# The elastic constant C12 as a search criterion across crystals of space group P6_3/mmc

This search covers 15 crystals of space group P6_3/mmc. We seek an elastic constant C12 of 144.63 GPa within 5.00 GPa. Each candidate is calculated in turn with HSE06 in the unnamed code. Earlier calculations provide the following values of mean nearest-neighbour distance.

| candidate | mean nearest-neighbour distance (Å) |
|---|---|
| YTaN2 | 2.261 |
| CdWN2 | 2.188 |
| SrIrAs | 2.712 |
| Ru3Ge | 2.611 |
| Nb2Al3Ni | 2.560 |
| ZnWN2 | 2.127 |
| Ta2Al3Pt | 2.626 |
| LuTaN2 | 2.246 |
| Al3Co | 2.405 |
| MgWN2 | 2.121 |
| Ti2In | 2.763 |
| Ta2Al3Ir | 2.623 |
| Ta2Al3Rh | 2.609 |
| Al3Rh | 2.494 |
| Ta2Al3Ni | 2.574 |

For crystals of space group P6_3/mmc, mean nearest-neighbour distance and elastic constant C12 mostly move in opposite directions in earlier results. A larger mean nearest-neighbour distance therefore suggests a lower elastic constant C12.

A first calculation, for Nb2Al3Ni, gives 72.43 GPa. Below the target, the search moves to a smaller mean nearest-neighbour distance and takes YTaN2 (2.261 Å). This gives 147.47 GPa. It meets the target within the tolerance. The search ends after two runs.